We have 11 films that contain indium and want one whose surface energy is 2.3 J/m², give or take 0.1 J/m². The surface energy is calculated with UPET 0.3.1 at the PET-OMAD-S level, one crystal at a time.

From earlier calculations we already know the mean nearest-neighbour distance of each candidate:

| candidate | crystal structure | film | mean nearest-neighbour distance (Å) |
|---|---|---|---|
| Al2In3P5(11-20) | R3m | 8.2 Å | 2.4129 |
| GaIn2Sb3(010) | Imm2 | 20.3 Å | 2.7118 |
| Sc3InN4(11-20) | R-3m | 6.5 Å | 2.0825 |
| GaInAsP(11-20) | P3m1 | 4.1 Å | 2.3830 |
| GaIn2P3(11-20) | P3m1 | 4.1 Å | 2.3942 |
| InN(001) | rock salt | 7.0 Å | 2.3006 |
| AlGa4InAs6(010) | Cm | 6.1 Å | 2.4610 |
| Al2GaInSbAs3(010) | Cm | 4.2 Å | 2.4668 |
| In2Se3(0001) | R-3c | 6.3 Å | 2.5822 |
| InCuTe2(010) | C2/m | 4.1 Å | 2.4964 |
| In2SbP(11-20) | P3m1 | 6.6 Å | 2.6001 |

In earlier results for films that contain indium, the mean nearest-neighbour distance and the surface energy mostly move in opposite directions, with a larger mean nearest-neighbour distance going with a lower surface energy. This tells us which candidate to pick.

First, GaIn2Sb3(010): the calculation gives 0.4 J/m². That falls short of the target, so we choose a candidate with a smaller mean nearest-neighbour distance, namely Sc3InN4(11-20) at 2.0825 Å. The calculation gives 2.3 J/m². That is close enough to the target of 2.3 J/m², so the search ends with this crystal.